Among 9 crystals of three elements, one with a density of 7.47 g/cm³, within 0.30 g/cm³, was sought. Candidates were calculated one after another with PET-OMat-S, using UPET.

The following table gives the known mean atomic mass of each candidate.

| candidate | structure | mean atomic mass (u) |
|---|---|---|
| Al4CuAu | I422 | 61.4 |
| ScTaO4 | C2/c | 48.3 |
| Zr2Nb4C3 | P-3m1 | 65.6 |
| Gd2Sn2O7 | Fd-3m | 60.4 |
| Li2AgPb | F-43m | 82.2 |
| CrMoAs4 | P2/m | 74.6 |
| VNiPt | Imm2 | 101.6 |
| Al4GaIn3 | Pm | 65.3 |
| MnNi5Pt6 | P4/mmm | 126.6 |

The choice of candidates followed earlier results for crystals of three elements, in which a higher mean atomic mass mostly came with a higher density. For the first candidate, MnNi5Pt6, the result was 15.86 g/cm³. The value lay above the target, so Zr2Nb4C3, with a lower mean atomic mass (65.6 u), followed. It gave 7.17 g/cm³. This was the crystal sought, and the search ended after two runs.